Among 11 crystals that contain zirconium, we look for one with a volume per atom of 17.910 Å³ within 0.300 Å³. PBE calculations in VASP handle one candidate after the other.

The table below lists the mean atomic mass of each candidate, which is already known.

| candidate | mean atomic mass (u) |
|---|---|
| Zr2Ti3N5 (R-3m) | 39.61 |
| ZrTaNb2N4 (Cm) | 64.25 |
| ZrTaNb4N6 (P3m1) | 60.65 |
| YZr2Al3Ni3 (Amm2) | 58.71 |
| ZrRuPb2O6 (C2/m) | 70.27 |
| ZrHfV2O8 (C222) | 41.63 |
| Zr4HfTi3Si8 (Pm) | 56.98 |
| ZrMn6Ge2Sn4 (P6/mmm) | 80.07 |
| LiZr2InNi (Cmmm) | 72.58 |
| ZrS (WC type) | 61.64 |
| Zr4PtSi3 (Pm) | 80.53 |

Earlier results for crystals that contain zirconium show that those with a higher mean atomic mass mostly have a larger volume per atom. This guides the choice among the candidates.

The first candidate is Zr4HfTi3Si8, with a volume per atom of 16.651 Å³.

To raise the value, the next candidate is ZrS, with a higher mean atomic mass of 61.64 u. It gives 17.891 Å³.

The result falls within the tolerance of the target, so this crystal is the one sought, found after two runs.